**Which of the crystals of two elements has the wanted density**

Among 11 crystals of two elements, I looked for one with a density of 6.4 g/cm³, within 0.5 g/cm³. I calculated the density with PBE in VASP 6.6.1, one candidate at a time.

The mean atomic mass of each candidate was already known. I list it below.

| candidate | mean atomic mass (u) |
|---|---|
| Ta2Co (I4/mcm) | 140 |
| Cd3O4 (C2/m) | 57 |
| SrSi (Cmcm) | 58 |
| B3C2 (P-6m2) | 11 |
| TmH (C2/m) | 85 |
| ZnS (P6_3mc) | 49 |
| CsAs2 (I4/mmm) | 94 |
| Na3B2 (P-3m1) | 18 |
| Y2Zn (P4_2/nmc) | 81 |
| Cu2W (P4/mmm) | 104 |
| Ir3Ru2 (P-3m1) | 156 |

Among crystals of two elements, the earlier calculations mostly pair a higher mean atomic mass with a higher density. I applied this rule only to crystals of two elements when choosing the next candidate.

First I calculated B3C2 and got 2.1 g/cm³. Too low. I picked Cd3O4 next, with a higher mean atomic mass of 57 u, and obtained 6.6 g/cm³. The value is close enough to 6.4 g/cm³, so this crystal is the one I wanted, found after two runs.